For HfC (rock salt), I'm looking for the biaxial strain in the (001) plane that gives an in-plane stress of -3.10 GPa ± 0.60 GPa, using PW91 in GPAW. The runs are limited to the following settings: -1, -0.5, +0.5 and +1 %.

The first calculation, at +0.5 %, gives 2.76 GPa. More stretching needs more tensile stress. Given that the value is too high, -1 % is the sensible next setting, and it gives -6.03 GPa. Drawing a straight line through the last two results puts the target near -0.50 %. I ran the nearest setting, -0.5 %, and got -2.92 GPa. Good enough. The search ends here, after three runs in total.